Tuning the uniaxial stress of GeO2 (rutile) by strain along [100] under uniaxial stress

The aim was to find the strain along [100] under uniaxial stress at which the uniaxial stress of GeO2 (rutile) came to 1.194 GPa, within 0.300 GPa. The runs used PBE in Quantum ESPRESSO. Only a fixed set of settings was available for the simulations: -1.6, -0.8, +0.8 and +1.6 %.

The search began at -0.8 %, which gave -1.389 GPa.

With the current value too low, the search drew on a basic fact: more stretching needs more tensile stress. Following it, the next run was made at +0.8 % and gave 1.389 GPa.

That was close enough to 1.194 GPa, and the search ended after two runs.